For In2O3 (R-3c), the task is to find the share of In replaced by Al at which the formation energy comes to -2.6058 eV/atom, give or take 0.0700 eV/atom. The runs were done with PBE in Quantum ESPRESSO 7.5. One thing to be aware of is that the setting cannot be varied freely. Runs are possible at 0, 25, 50, 75 and 100 % and at no other values.

The first run, at 0 %, gives -1.5527 eV/atom. Starting at an extreme setting has a useful consequence here: the value was too high, so every remaining candidate lies on the same side. The next run used 25 % and returned -1.8659 eV/atom. If the value changed linearly, the target would be reached near 84 %. So the next run is at 75 %, the nearest setting available, giving -2.5657 eV/atom. This is close enough to the target of -2.6058 eV/atom, and the search ends after three runs.